Screening of crystals that contain bromine for a chosen minimum direct gap

Among 11 crystals that contain bromine, one with a minimum direct gap of 0.418 eV, within 0.080 eV, was sought by calculating candidates in sequence with FLEUR and PW91. The structures used here had previously been relaxed with PBE. The candidates and their known mean atomic masses are as follows.

| candidate | structure | mean atomic mass (u) |
|---|---|---|
| LiAg3Br4 | C2/m | 81 |
| NaAuBr3 | C2/m | 92 |
| BaCu2PBr | I4mm | 75 |
| Na2BrF | Pmmn | 36 |
| Sr2BrN | R-3m | 67 |
| CsPbBr3 | cubic perovskite | 116 |
| SrLi4Te2Br2 | P4/mmm | 59 |
| Bi4PBrO4 | C2/m | 101 |
| TaBrO2 | P4/mmm | 73 |
| LuBi2BrO4 | P4/mmm | 92 |
| LaBi2BrO4 | P4/mmm | 88 |

Earlier results for crystals that contain bromine show that those with a higher mean atomic mass mostly have a smaller minimum direct gap, and I used this to guide the choice.

1. A first calculation for Sr2BrN gave 1.975 eV.
2. This is too high, so I turned to a crystal with a higher mean atomic mass: Bi4PBrO4, whose mean atomic mass is 101 u. It gave 0.450 eV.

With this result inside the tolerance, this crystal is the one sought, found after two runs.